### Which of the crystals of space group P6/mmm comes closest to the wanted density

Candidates from a set of 12 crystals of space group P6/mmm are calculated in turn, with PBE in VASP, until one has a density within 0.10 g/cm³ of 3.58 g/cm³. Listed below is the mean atomic mass, already available, for each candidate.

| candidate | mean atomic mass (u) |
|---|---|
| Hf2NbN2 | 96 |
| Sr4AgRu | 93 |
| Ge2Te3O | 91 |
| CaB2 | 21 |
| Li3GaAs2 | 40 |
| ZrC | 52 |
| MnSi4 | 33 |
| B5C | 11 |
| Bi2Te | 182 |
| Zr3Si2F | 58 |
| Ca2Ru2Bi3 | 130 |
| SnSe2 | 92 |

For crystals of space group P6/mmm, earlier results indicate that the density is mostly higher where the mean atomic mass is higher. This serves as a guide.

The first candidate is Hf2NbN2. Its density comes out as 6.64 g/cm³. The result exceeds the target. The next candidate should have a lower mean atomic mass, and B5C, at 11 u, is chosen. It yields 2.64 g/cm³. A straight line through the two most recent points reaches the target at a mean atomic mass of roughly 31 u. The nearest candidate left is MnSi4, at 33 u, and its result is 3.75 g/cm³. By a linear estimate from the last two results, the target corresponds to a mean atomic mass near 30 u. CaB2, with 21 u, is the closest remaining candidate and gives 2.79 g/cm³. The search yields no result. By the rule of the search and the values obtained so far, the required mean atomic mass is between 21 u and 33 u. The candidates not yet tried all fall outside this range. The closest value, 3.75 g/cm³, belongs to MnSi4.